### Selecting from crystals that contain oxygen by band gap

Which of 15 crystals that contain oxygen has a band gap of 2.92 eV, to within 0.20 eV? We calculate the band gap with AM05 in SIESTA, one candidate at a time.

We start from values of formation energy that were already calculated for every candidate:

\begin{tabular}{lrr}
\hline
candidate & structure & formation energy (eV/atom) \\
\hline
ZrHfO4 & P-4m2 & -3.530 \\
PbTiO3 & cubic perovskite & -2.365 \\
La2AlBiO6 & R-3 & -2.688 \\
ZnCd3O4 & Cmmm & -1.149 \\
Al2W2S7O & Imm2 & -0.751 \\
YTaO4 & C2/m & -3.274 \\
ZrO2 & P4\_2/nmc & -3.496 \\
Zr2HfTiO8 & C222 & -3.459 \\
BaTi2PbO6 & P4/mmm & -2.802 \\
TaAlPb2O6 & Fm-3m & -2.245 \\
CaTiO3 & cubic perovskite & -3.301 \\
Cd2SiSnO6 & R3 & -1.599 \\
Ca2ZrSnO6 & P4/mmm & -2.662 \\
ScGaO3 & R3c & -2.691 \\
BaSr2Ti3O9 & P-3m1 & -3.370 \\
\hline
\end{tabular}

To choose the next candidate, we use a trend seen in earlier results for crystals that contain oxygen: where the formation energy is higher, the band gap is mostly smaller.

We begin with CaTiO3, for which the calculation gives 1.84 eV. This is too low, so we turn to a crystal with a lower formation energy: ZrHfO4, whose formation energy is −3.530 eV/atom. It gives 4.16 eV. A straight line through the last two results puts the target at a formation energy of about −3.408 eV/atom. Among the crystals left, BaSr2Ti3O9 comes nearest, with −3.370 eV/atom, and it gives 1.77 eV. The value lies below the target. Moving to a lower formation energy, we calculate ZrO2, whose formation energy is −3.496 eV/atom, and get 3.91 eV. This is too high, so we turn to a crystal with a higher formation energy: Zr2HfTiO8, whose formation energy is −3.459 eV/atom. It gives 2.99 eV. The search is finished, since this crystal comes close enough to 2.92 eV. It took five runs.